### Which biaxial strain in the (0001) plane gives GaAlAs2 (P3m1) the wanted minimum direct gap

Here is how I found the biaxial strain in the (0001) plane at which GaAlAs2 (P3m1) has a minimum direct gap of 1.296 eV, to within 0.020 eV. All runs were done with mBJ in VASP. The geometries come from an earlier relaxation with PBEsol, not from these calculations. Runs are possible only at -2, -1, 0, +1 and +2 %, so that is the set of settings to choose from.

The first run, at 0 %, gave 1.571 eV. Since the result was too high and one point alone gives no direction, I added a run at −2 %, which came out at 1.766 eV. The last two runs, joined by a straight line, point to about +2.8 %. I ran the nearest setting available, +2 %, which came out at 1.295 eV. Since this lies within the tolerance, the search was complete after three runs.